The question here is which biaxial strain in the (001) plane brings the mean nearest-neighbour distance of AlCu (C2/m) to 2.4548 Å, within 0.0010 Å. I ran r2SCAN in VASP to find it. The available runs cover 0, +1, +2 and +3 % and nothing in between.

At 0 % the result is 2.4472 Å.

With the value too low, I used what is known from physics: stretching a crystal usually moves its atoms apart. That pointed me to +1 %, and the run gave 2.4529 Å.

The value moved toward the target but not enough, so I try +2 %, further along. It gives 2.4577 Å.

This search has no successful setting. Between the neighbouring settings +1 % and +2 % the result passes the target of 2.4548 Å, but neither run lands within the tolerance. I record +1 %, at 2.4529 Å, as the closest. A straight line between the two results crosses the target at about +1.4 %.